It was to be determined at which strain along [110] under uniaxial stress the density of states near the Fermi level of Pt2Si (I4/mmm) comes to 0.242 states/eV per atom within 0.001 states/eV per atom. Calculations were performed with the unnamed plane-wave code at the PBEsol level. Calculations can be performed only at the following settings: -2, -1, 0, +1 and +2 %.

The starting point was −2 %, for which 0.239 states/eV per atom was found.

A value below the target was obtained in the first run, which used a setting at one end of the range. The search is therefore continued on the one remaining side, with 0 %. The result is 0.249 states/eV per atom.

Drawing a straight line through the last two points yields about −1.4 % for the target. The next run was therefore performed at −1 %, giving 0.242 states/eV per atom.

This lies within the tolerance, and the search is ended.